Using r2SCAN+rVV10 in VASP 6.6.1, candidates from 9 crystals of space group R3m that contain nitrogen are calculated one after another to find a band gap of 1.310 eV, within 0.050 eV. Before these calculations, all structures were relaxed with r2SCAN. The table below lists the mean atomic mass, already known, for each candidate.

```
candidate  mean atomic mass (u)
Sc3AlInN5                  34.7
Ga3In2N5                   50.9
AlB4P4N                    20.8
YSc3InN5                   40.9
HfVCN                      63.9
AlB4N5                     14.0
HfNbCN                     74.4
HfMoCN                     75.1
InB4N5                     22.8
```

For crystals of space group R3m that contain nitrogen, earlier results point to a link: a higher mean atomic mass usually comes with a smaller band gap. The search uses this as a guide.

For InB4N5, the first candidate, the band gap comes out as 0.000 eV.

With the result too low, AlB4N5 is chosen for its lower mean atomic mass of 14.0 u. It yields 3.428 eV.

A straight line through the last two results puts the target at a mean atomic mass of about 19.4 u. Of those left, AlB4P4N comes nearest (20.8 u), and it gives 1.346 eV.

Its value matches the target of 1.310 eV within the tolerance, so the search ends here.